### Entropy at 298 K among crystals that contain tellurium

Here the target is an entropy at 298 K of 52.14 J/(K·mol of atoms), within 0.70 J/(K·mol of atoms). There are 14 crystals that contain tellurium to choose from. We work through them one at a time with PET-OMAD-S in UPET 0.3.1.

Each candidate's volume per atom is already known from earlier work. Here they are.

```
candidate           volume per atom (Å³)
InTlTe2 (I4/mcm)                  31.540
GaAgTe2 (I-42d)                   30.003
CaPb3Te4 (Pm-3m)                  33.013
RhTe (NiAs type)                  19.689
ZnCdTe2 (P3m1)                    31.072
LiGaTe2 (I-42d)                   29.301
ZnCu2GeTe4 (I-42m)                26.779
Zn2TeSe (P-4m2)                   25.134
TeSe5 (C2)                        25.298
TlSbTe2 (R-3m)                    32.214
Mg4TeSe3 (Cm)                     27.822
Zn3Te2S (I-4m2)                   24.865
ReTeS (F-43m)                     21.092
Zn2TeS (P3m1)                     23.477
```

In crystals that contain tellurium, volume per atom and entropy at 298 K mostly move together. Those with a larger volume per atom tend to have a higher entropy at 298 K. We choose with this in mind.

Our first choice is Mg4TeSe3. The calculation gives 35.59 J/(K·mol of atoms). The result is below the target. We move to CaPb3Te4, with a larger volume per atom of 33.013 Å³. Its result is 52.09 J/(K·mol of atoms). So this crystal is the one sought. We stop here.